One at a time, 10 crystals that contain zinc are calculated with LDA in GPAW until one has a minimum direct gap of 2.32 eV, within 0.06 eV. Crystal structures were relaxed with r2SCAN before these calculations. The table lists the mean atomic mass of each candidate, which is already known.

```
candidate,structure,mean atomic mass (u)
Sr2ZnN2,I4/mmm,53.7
ZnS,P6_3mc,48.7
MgZn3Cd4O8,Pm,49.9
HfZnCu2Se4,I-42m,85.9
BaZnSO,Cmcm,62.7
Sc2ZnSnN4,Pm,41.3
MgZnSiO4,C2/m,26.0
ZnCd5SeS5,Cm,72.2
ZnP2,Pna2_1,42.4
ZnO2,Pa-3,32.5
```

In earlier results for crystals that contain zinc, the minimum direct gap was mostly smaller where the mean atomic mass was higher. This rule, limited to crystals that contain zinc, informs the selection.

For ZnCd5SeS5, the first candidate, the minimum direct gap is 0.77 eV. The result falls short. Choosing a lower mean atomic mass leads to ZnP2 (42.4 u), which gives 1.77 eV. A straight line through the last two results puts the target at a mean atomic mass of about 26.0 u. Of those left, MgZnSiO4 comes nearest (26.0 u) and gives 3.33 eV. Linear estimate from the last two results: a mean atomic mass of about 36.6 u. The closest remaining candidate is ZnO2, at 32.5 u. It gives 2.30 eV. The crystal matches the target of 2.32 eV, so no further crystals need checking.